Which of 11 crystals that contain aluminium has an effective hole mass of 0.4 mₑ, within 0.1 mₑ? The effective hole mass is calculated with PBE in GPAW 26.7.0, one candidate at a time. Before these calculations, all structures had been relaxed with PBEsol.

The following values of band gap for the candidates come from earlier calculations.

\begin{tabular}{lrr}
\hline
candidate & structure & band gap (eV) \\
\hline
Al2GaIn3N6 & Cm & 1.0 \\
LuAl2GaO6 & R3 & 4.0 \\
Al4GaAs5 & Imm2 & 1.4 \\
Al2Ga2Bi2S9 & Pbam & 1.3 \\
AlGaInP3 & Imm2 & 1.5 \\
LuYAl2O6 & R32 & 5.4 \\
SrLiAl2InP4 & P-42m & 1.0 \\
AlGa4InAs2P4 & Cm & 1.3 \\
Al3Ga4InAs8 & R3m & 0.6 \\
ScAl3Ga2N6 & Cm & 3.2 \\
Al2GaSb3 & I-4m2 & 0.8 \\
\hline
\end{tabular}

For crystals that contain aluminium, earlier results show that the effective hole mass is mostly larger when the band gap is larger, so the next candidate is chosen with that in mind.

1. The first candidate is Al2Ga2Bi2S9, and its effective hole mass comes out as 1.9 mₑ.
2. That lies above the target. Choosing a smaller band gap leads to Al3Ga4InAs8, at 0.6 eV, which gives 0.1 mₑ.
3. A straight line through the last two results puts the target at a band gap of about 0.7 eV. Of those left, Al2GaSb3 comes nearest (0.8 eV), and it gives 0.1 mₑ.
4. The value falls short, so the next candidate has a larger band gap: Al2GaIn3N6 (1.0 eV), giving 0.4 mₑ.

Its result matches the target of 0.4 mₑ within the tolerance, and the search stops after four runs.